The question was at which strain along [010] under uniaxial stress the transverse strain of TaNb2VO10 (Pm) comes to −0.6 %, within 0.1 %. I answered it by calculations with PBEsol in VASP 6.6.1. As it stands, we can compute results at -2, -1, +1 and +2 % and at no other settings.

The first run, at −2 %, gave 0.6 %.
It is known that a crystal that is stretched in one direction usually shrinks across it. As the value was too high, the next run used −1 %, and the result was 0.3 %.
On a straight line through the two latest runs, the target falls at about +2.0 %. The run at +2 %, the closest available, gave −0.6 %.
As this is within the tolerance, no further runs were needed. The search took three runs in total.

For completeness, the table below gives every run, in the order in which it was carried out.

```
strain (%)	transverse strain (%)
-2	0.6
-1	0.3
2	-0.6
```